Candidates: 13 crystals of space group F-43m that contain oxygen. Target band gap: 3.74 eV, within 0.10 eV. Method: PBE in CP2K 2026.2, one candidate at a time. Earlier calculations supply the mean nearest-neighbour distance for each candidate. The table below gives them.

| candidate | mean nearest-neighbour distance (Å) |
|---|---|
| SrHfMoO6 | 2.04 |
| KLaTiNbO6 | 2.16 |
| BaSrHfTiO6 | 2.18 |
| CaHfMoO6 | 2.03 |
| BaHfMoO6 | 2.06 |
| CsLaTiNbO6 | 2.20 |
| ZnGa4CdO8 | 2.04 |
| ZnAl4CdO8 | 1.96 |
| BaNaHfBiO6 | 2.25 |
| HfSnO4 | 1.93 |
| NaLaHfTiO6 | 2.14 |
| BaSrTiPbO6 | 2.19 |
| CaLaTiAlO6 | 2.07 |

For crystals of space group F-43m that contain oxygen, mean nearest-neighbour distance and band gap tend to move in opposite directions. Earlier results show a larger mean nearest-neighbour distance mostly paired with a smaller band gap. This steers the choice. Candidate one is BaSrHfTiO6. Result: 2.35 eV. This undershoots. The search turns to BaHfMoO6, whose mean nearest-neighbour distance is smaller at 2.06 Å. The result is 1.26 eV. The result for BaHfMoO6 moved away from the target. This goes against the rule of thumb. The mean nearest-neighbour distance alone does not decide the outcome. To bring the value up, I turned to a crystal with a smaller mean nearest-neighbour distance. That was HfSnO4, at 1.93 Å, which gave 3.77 eV. This is the crystal sought. The search ends.